# Target maximum zone-centre phonon frequency without LO shift in crystals of space group Cm

The task is to identify which of 10 crystals of space group Cm has a maximum zone-centre phonon frequency without LO shift within 9.00 cm⁻¹ of 439.95 cm⁻¹, calculating the maximum zone-centre phonon frequency without LO shift with PBEsol in the unnamed plane-wave code for one candidate at a time.

Earlier calculations already provide the bulk modulus for each candidate. These values are:

| candidate | bulk modulus (GPa) |
|---|---|
| GaIn3Sb4 | 44 |
| NbW2CN2 | 385 |
| Cu2HgSiTeSeS2 | 69 |
| Cu2HgGeTeSeS2 | 67 |
| AlGaIn4P6 | 73 |
| Al2GaSb2As | 58 |
| ZnCd3HgS5 | 64 |
| Cu2HgSnTeSeS2 | 64 |
| Sc2Ge2Te4Se | 44 |
| Al7AsP6 | 85 |

Among crystals of space group Cm, a higher bulk modulus has mostly gone with a higher maximum zone-centre phonon frequency without LO shift in earlier results, and the search uses this as a guide. Candidate 1, AlGaIn4P6, yields 404.49 cm⁻¹. Since the value is below the target, the next candidate has a higher bulk modulus: Al7AsP6 at 85 GPa, giving 436.63 cm⁻¹. This value matches the target of 439.95 cm⁻¹ within the tolerance, so the search ends with this crystal.